The question: at which share of S replaced by Se does the transverse speed of sound of FeS2 (Pnnm) reach 4.31 km/s, within 0.07 km/s? We answer it with PBEsol calculations in VASP. Runs are possible only at 0, 25, 50, 75 and 100 %.

At 0 %, the first run gives 5.22 km/s.

The first run used the setting at one end of the range, and its value came out too high. Only settings on one side remain, so 50 % is next. It gives 4.28 km/s.

At 50 % we get 4.28 km/s. This is within the tolerance, so the search ends here after two runs.

Interpolated between runs: 4.31 km/s at about 48.4 %.